The aim is to find the biaxial strain in the (11-20) plane at which the strain normal to the plane of SiC (R3m) reaches 3.36 %, within 0.20 %. This is determined from Tersoff calculations in LAMMPS 22 Jul 2025. Results can be obtained for -2, -1, +1 and +2 %, and for no setting in between or beyond.

The first run, at −1 %, gives 0.45 %.

The last result is too low. Given that a crystal that is stretched in a plane usually gets thinner across it, the search moves to −2 %. This setting yields 3.48 %. This meets the target within the tolerance. The search ends after two runs.